## Crystals of three elements selected by density

Calculations with PBE in VASP, carried out for one candidate at a time, are used to find which of 15 crystals of three elements has a density of 10.492 g/cm³ within 0.500 g/cm³.

The following table gives the known mean atomic mass of every candidate.

\begin{tabular}{lrr}
\hline
candidate & structure & mean atomic mass (u) \\
\hline
Ta3AgW4 & Pm & 173.26 \\
LiMnO2 & R-3m & 23.47 \\
GaIn2As3 & Cm & 87.35 \\
Mn2PF & R-3m & 39.96 \\
TiAl2Co & R-3m & 40.19 \\
TaW5N6 & P-6m2 & 98.68 \\
Mn2GaAu & P4/mmm & 94.14 \\
AlCo4Ge & P-6m2 & 55.89 \\
InAgS2 & I-42d & 71.70 \\
AgSbO2 & Pmc2\_1 & 65.41 \\
HfNbN2 & R-3m & 74.85 \\
MnSnN2 & C2/m & 50.42 \\
GePSe3 & P2\_1/c & 68.10 \\
NaZnH3 & cubic perovskite & 18.28 \\
Ge5Te4S & I4/mmm & 90.56 \\
\hline
\end{tabular}

Earlier results for crystals of three elements show that those with a higher mean atomic mass mostly have a higher density. This trend guides the choice of candidates.

For the first candidate, AlCo4Ge, the calculation gives 7.978 g/cm³.

A result below the target calls for a crystal with a higher mean atomic mass. The next candidate, InAgS2 (71.70 u), gives 4.720 g/cm³.

The result for InAgS2 moved away from the target, contrary to the rule of thumb, so the mean atomic mass does not determine the outcome alone. The search continues. A result below the target calls for a crystal with a higher mean atomic mass. The next candidate, TaW5N6 (98.68 u), gives 15.651 g/cm³.

A straight line through the last two results places the target at a mean atomic mass of about 85.95 u. Of the remaining candidates, GaIn2As3 comes closest (87.35 u) and gives 5.253 g/cm³.

Following a straight line through the two most recent results leads to a mean atomic mass near 93.06 u. The next candidate is therefore Mn2GaAu, at 94.14 u, giving 10.186 g/cm³.

The result matches the target of 10.492 g/cm³ within the tolerance, so this is the crystal that was looked for.